The task is to find, among 13 crystals of space group P4mm that contain nitrogen, one with a density of states near the Fermi level of 0.373 states/eV per atom, give or take 0.010 states/eV per atom. Each candidate is calculated in turn with PBE in VASP 6.6.1.

Earlier calculations already give the mean nearest-neighbour distance of each candidate. The table below lists them.

```
candidate  mean nearest-neighbour distance (Å)
Hf2CrMoN4                                2.136
Hf2HgN2                                  2.195
Zr2VMoN4                                 2.125
Cr2WMoN2                                 2.051
V2CrWN2                                  2.024
NbCr2MoN2                                2.047
Ta2CrWN2                                 2.145
Hf3SiCN3                                 2.160
Zr2HfTaN4                                2.239
Nb2CrWN2                                 2.121
TiNbCr2N2                                2.047
Zr2HfTiN4                                2.196
ZrRu2MoN2                                2.074
```

Earlier results for crystals of space group P4mm that contain nitrogen show a pattern. Those with a larger mean nearest-neighbour distance mostly have a lower density of states near the Fermi level. That helps steer the search.

1. The search opens with Zr2VMoN4. Its density of states near the Fermi level is 0.645 states/eV per atom.
2. This is above the target. A candidate with a larger mean nearest-neighbour distance should help, and Zr2HfTaN4 has one, at 2.239 Å. Its result is 0.343 states/eV per atom.
3. This is below the target. A candidate with a smaller mean nearest-neighbour distance should help, and Zr2HfTiN4 has one, at 2.196 Å. Its result is 0.379 states/eV per atom.

This crystal matches 0.373 states/eV per atom closely enough. The search is over.